A search of crystals of two elements by minimum direct gap

Among 9 crystals of two elements, I searched for one with a minimum direct gap of 4.230 eV, within 0.300 eV. The calculations used GLLB-SC in GPAW, one candidate per run. The geometries come from an earlier relaxation with LDA. That is not the method behind the values here. The mean atomic mass is already known for each candidate. Here it is:

| candidate | mean atomic mass (u) |
|---|---|
| PbS (rock salt) | 119.6 |
| Al2O3 (C2/m) | 20.4 |
| MgF2 (rutile) | 20.8 |
| BaS (rock salt) | 84.7 |
| ScN (P6_3/mmc) | 29.5 |
| AlP (wurtzite) | 29.0 |
| CO2 (Fd-3m) | 14.7 |
| PbTe (rock salt) | 167.4 |
| PbSe (rock salt) | 143.1 |

Among crystals of two elements, a higher mean atomic mass mostly goes with a smaller minimum direct gap. That is what earlier results show. It guided my choice here.

The search began with Al2O3. That gives 8.484 eV. Too high, so I picked BaS, whose mean atomic mass is higher at 84.7 u. Its result is 4.391 eV. This is the one. The search among the crystals stops here.